**Band gap among crystals of four elements**

Problem: find one of 8 crystals of four elements with a band gap of 1.87 eV, allowing 0.10 eV. Calculations use PBEsol in the unnamed code, one candidate at a time. For each candidate, the formation energy from earlier calculations is:

```json
[
  {"candidate": "In6Bi2Sb3P", "structure": "Cm", "formation energy (eV/atom)": -0.0198},
  {"candidate": "Cd2SiSnP4", "structure": "I-4", "formation energy (eV/atom)": -0.1501},
  {"candidate": "Pb6Te3SeS2", "structure": "Pmmm", "formation energy (eV/atom)": -0.3947},
  {"candidate": "Mg2Al3GaO8", "structure": "Cm", "formation energy (eV/atom)": -2.7794},
  {"candidate": "CoNi2RuSi8", "structure": "R-3m", "formation energy (eV/atom)": -0.4820},
  {"candidate": "TiTaW2Si4", "structure": "Pmm2", "formation energy (eV/atom)": -0.2978},
  {"candidate": "ZnSiSbAs", "structure": "I2_12_12_1", "formation energy (eV/atom)": -0.0276},
  {"candidate": "Mg2AlGa3O8", "structure": "Cm", "formation energy (eV/atom)": -2.3988}
]
```

The choice is guided by a trend seen in earlier results for crystals of four elements: a higher formation energy mostly comes with a smaller band gap. Start with In6Bi2Sb3P. The result is 0.00 eV. The result is below target, so a lower formation energy is called for. Mg2AlGa3O8 has -2.3988 eV/atom and comes out at 2.80 eV. The value exceeds the target, so the choice moves to a higher formation energy. CoNi2RuSi8 (-0.4820 eV/atom) gives 0.00 eV. After three runs, the interval for formation energy has narrowed to -2.3988 eV/atom to -0.4820 eV/atom. This follows from the results and from the rule used to choose each candidate. Since no untried candidate lies in the interval, no further run is made. The closest value found was 2.80 eV, obtained for Mg2AlGa3O8.